Using r2SCAN in the unnamed plane-wave code, we calculate the volume per atom of 12 crystals that contain silicon one by one until a value of 14.41 Å³, within 0.30 Å³, turns up. Below, each candidate appears with its mean atomic mass, which is already known.

| candidate | mean atomic mass (u) |
|---|---|
| CaLa2SiO6 (R-3) | 44.2 |
| Si3Ge3N8 (R-3m) | 29.6 |
| ZnCu2SiSe4 (I-4) | 67.1 |
| TiPdSi (P-62m) | 60.8 |
| ZrTiSi2 (Pmc2_1) | 48.8 |
| HfTi2MoSi4 (Pm) | 60.3 |
| Si3GeO8 (P2/m) | 23.7 |
| W2Si3Ge (Cmmm) | 87.4 |
| Ge2SiN4 (R3m) | 32.8 |
| MnCoIrSi (F-43m) | 83.5 |
| WSi3C4 (P3m1) | 39.5 |
| NiIr3Si2Ge2 (Fmm2) | 104.6 |

The choice is guided by earlier results for crystals that contain silicon, where a higher mean atomic mass mostly went along with a larger volume per atom.

First up is Si3GeO8, which gives 8.16 Å³. The result is below the target, which points to a crystal with a higher mean atomic mass. For ZnCu2SiSe4, with a mean atomic mass of 67.1 u, the value obtained is 21.13 Å³. The linear estimate from the last two results points to a mean atomic mass near 44.6 u. The nearest remaining crystal is CaLa2SiO6 (44.2 u), which gives 12.38 Å³. Following a straight line through the last two points, we look for a mean atomic mass near 49.5 u. That leads to ZrTiSi2 (48.8 u), with a result of 16.31 Å³. The search comes up empty this time. Every result so far, together with the rule we followed, points to a mean atomic mass between 44.2 u and 48.8 u for the wanted crystal. Yet no untried candidate has a value in that window. ZrTiSi2 came closest, with 16.31 Å³.